The aim is a volume per atom of 9.036 Å³ for SiGe3O8 (P2/m), within 0.010 Å³, and the biaxial strain in the (100) plane needed for it is determined by calculation (PET-MAD-S 1.6+D3(BJ), UPET). The choice of setting is confined to -1, 0, +1 and +2 %, as runs cannot be performed anywhere else.

A first run was made at 0 %, giving 8.863 Å³. With the value so far being too low, the search is moved towards +1 %, because stretching a crystal usually gives it more volume. This run gives 8.951 Å³. A straight line through the last two runs reaches the target at about +2.0 %. The nearest available setting, +2 %, was run next and gave 9.041 Å³. The result lies within the tolerance of the target, and no further runs are made. In total, three runs were required.